Which of these 17 crystals of four elements has an effective hole mass of 1.9 mₑ, to within 0.1 mₑ? We work through them one at a time with vdW-DF-cx in SIESTA 5.4.2. We did not relax the structures again here. They come from an earlier relaxation with PBEsol. The following table collects the band gap of the candidates from earlier calculations.

```
candidate           band gap (eV)
AlGa2In3N6 (P31m)            0.66
Na2Zn2SeC (P4mm)             0.64
Zn3Cd5Se7S (R3m)             0.76
YSc2GaN4 (C2/m)              0.42
MgZn2CdO4 (Amm2)             0.79
Sc4InBN6 (Cm)                1.22
Cs2GePbI6 (Fm-3m)            0.72
Li2NbBiO6 (R-3)              1.31
HfSi2SnO8 (Pm)               2.19
Mg2SiSnN4 (I-4)              2.27
Al4GaIn7N12 (P3m1)           0.60
Li2TaNbO6 (R3)               3.41
MgTaNbO6 (P-42_1m)           2.33
CaAsCN (R3m)                 1.23
AlGa2In3P6 (P31m)            1.08
Li2ZrWO6 (R3)                3.12
TiGe2SnO6 (P4/mmm)           1.50
```

Among crystals of four elements, a larger band gap mostly goes with a larger effective hole mass, according to earlier results. This tells us where to look first.

First up is Sc4InBN6, with a result of 0.7 mₑ. That is too low, so next we take a crystal with a larger band gap: MgTaNbO6, whose band gap is 2.33 eV. It gives 1.9 mₑ. That is within the tolerance, so this is the crystal we were looking for.